**Biaxial strain in the (001) plane and the density of MnFe3B4 (Pm)**

For MnFe3B4 (Pm), the question was at which biaxial strain in the (001) plane its density would equal 6.86 g/cm³, within 0.01 g/cm³. It was answered with PBEsol calculations run in GPAW. Runs were possible only at -2, -1, 0, +1 and +2 %.

A first run was made at 0 %, giving 6.98 g/cm³. The last value was too high. The next setting, +1 %, was taken from the side indicated by the fact that stretching a crystal usually lowers its density, and the run gave 6.92 g/cm³.

The straight line through the two latest points met the target at about +2.0 %. At +2 %, the nearest available setting, the result was 6.86 g/cm³. The result matched the target of 6.86 g/cm³ within the tolerance, and no further runs were made.

The table below gives the full list of runs described above, ordered as they were made.

```
strain (%)  density (g/cm³)
0                      6.98
1                      6.92
2                      6.86
```